The aim is to find the share of Na replaced by Li at which NaBr (rock salt) attains a Debye temperature of 260 K (tolerance 3 K). Calculations with PET-OMAD-S in UPET are used to answer this. The admissible settings are limited to 0, 25, 75 and 100 %.

At 100 %, the initial calculation yields 279 K. An extreme setting was used for the first run, and the resulting value exceeded the target. The remaining settings all lie on one side of it. Of these, 75 % came next and gave 261 K. At 75 %, the result of 261 K lies within the tolerance, and the search ends after two runs.